# Finding the share of Li replaced by Na at which LiCoO2 (R-3m) reached a chosen volume per atom

For LiCoO2 (R-3m), we looked for the share of Li replaced by Na at which the volume per atom was 9.270 Å³, give or take 0.070 Å³. We ran PBE in GPAW at one setting after another. We restricted ourselves to 0, 33.3, 66.7 and 100 %, because no calculations could be carried out at any other setting.

Our first run was at 100 %. It gave 9.684 Å³.

We had started at one end of the range, and the result there was already too high. Because no setting lay further out on that side, the search could only continue in the other direction. The next run used 33.3 % and returned 8.831 Å³.

A straight line through the last two runs reached the target at about 68 %. The nearest setting available was 66.7 %, which gave 9.289 Å³.

This was within the tolerance, so the search stopped here.